### A search of crystals of three elements for a specified density

Among 13 crystals of three elements, we look for a density of 4.9 g/cm³, within 0.2 g/cm³, by computing one candidate at a time with PET-MAD-S 1.6 in UPET.

The table below lists the mean atomic mass, which we know in advance for all candidates.

| candidate | structure | mean atomic mass (u) |
|---|---|---|
| Ag6SeC | P-6m2 | 92.28 |
| ZnSO4 | Pnma | 26.91 |
| Ga2CO | P3m1 | 41.86 |
| MgHfHg6 | P-6m2 | 175.79 |
| Si3Ge2Sn3 | Cm | 73.21 |
| PtMoS4 | Imma | 69.88 |
| Ge2SnTe3 | P-3m1 | 107.80 |
| Sr2ZnAs2 | I4/mmm | 78.09 |
| Y2Al3As2 | C2/m | 58.37 |
| LaAlO3 | cubic perovskite | 42.78 |
| InTlTe2 | I4/mcm | 143.60 |
| MgCdSe2 | P6_3mc | 73.66 |
| Al7CCl12 | R-3 | 31.31 |

We select candidates using earlier results for crystals of three elements, in which a higher mean atomic mass mostly accompanies a higher density. Al7CCl12 comes first, with a calculated density of 2.4 g/cm³. The value falls short of the target. We therefore choose PtMoS4, whose mean atomic mass is higher at 69.88 u, and obtain 5.9 g/cm³. A linear estimate from the last two results places the target near a mean atomic mass of 58.86 u. The nearest remaining candidate, Y2Al3As2 with 58.37 u, yields 4.8 g/cm³. This crystal fulfils the criterion, which concludes the search.